I looked for the pressure at which the lattice parameter c of Mg3ZnO4 (P4/mmm) hits 8.40 Å (tolerance 0.01 Å), using rigid-ion Morse in LAMMPS. Runs are only available at 0, 2.5, 5 and 10 GPa.

At 0 GPa the result is 8.44 Å.

Since pressure usually shortens the lattice parameters and the value so far is too high, 5 GPa is the next setting to try. It gives 8.37 Å.

The last two runs, joined by a straight line, put the target near 2.9 GPa. The closest available, 2.5 GPa, gives 8.40 Å.

This is within the tolerance, and the search is done.